The minimum direct gap of Mg3Zn2Cd3O8 (Pmm2) as a function of biaxial strain in the (001) plane

For Mg3Zn2Cd3O8 (Pmm2), the task is to locate the biaxial strain in the (001) plane that gives a minimum direct gap of 1.618 eV, with a tolerance of 0.007 eV. The runs are done with r2SCAN in GPAW. Runs exist for -3, -1.5, 0, +1.5 and +3 % and for no other settings, so the question has to be answered on this grid.

The first run, at 0 %, gives 1.658 eV. That is too high, and a single run does not show which way to move, so a second run follows at -1.5 %. It gives 1.686 eV.

Drawing a straight line through the last two results, we expect the target near +2.1 %. We run the closest available setting, +1.5 %, and obtain 1.614 eV. This result is close enough to the target of 1.618 eV, and the search stops after three runs.